Goal: find the thickness of a film with (100) faces at which the density of states near the Fermi level of YScSb (P4/nmm) reaches 1.443 states/eV per atom, within 0.020 states/eV per atom. Calculated with r2SCAN in the unnamed plane-wave code. The available settings are 4.3, 6.4, 8.6 and 10.7 Å. Nothing in between can be run.

First calculation at 10.7 Å gives 1.084 states/eV per atom. Too low at the first run, which sat at the edge of the settings. So we can only go one way. The next run uses 6.4 Å. Result: 1.269 states/eV per atom. Still short of target. Pushed on to 4.3 Å. Result is 1.444 states/eV per atom. This meets the target of 1.443 states/eV per atom. Done after three runs.